**Which of the crystals that contain oxygen meets a set mean nearest-neighbour distance**

The aim was to find which of 9 crystals that contain oxygen had a mean nearest-neighbour distance of 1.963 Å, within 0.008 Å. The mean nearest-neighbour distance was calculated for one candidate at a time with PBE in CP2K.

The candidates and their known mean atomic masses are listed below.

```
candidate  structure  mean atomic mass (u)
HfSiGe2O8         Pm                    40
K2TaNbO6         R3m                    45
AlGa3O6           Cm                    33
LaGaO3          R-3c                    51
La2YScO6      P2_1/c                    51
Li2ZrWO6          R3                    38
Y2TaNbO8          P1                    48
TiGe2SnO6       Amm2                    41
TaNbMo2O8       Cmm2                    49
```

Earlier results for crystals that contain oxygen showed that those with a higher mean atomic mass mostly had a larger mean nearest-neighbour distance. This trend guided the choice of candidates.

Candidate 1, LaGaO3, gave a mean nearest-neighbour distance of 2.094 Å. Above target, so the search moved to a lower mean atomic mass: K2TaNbO6 (45 u) gave 2.090 Å. Too high. A lower mean atomic mass was sought, and Li2ZrWO6, at 38 u, gave 1.961 Å. The match was found here, after three runs.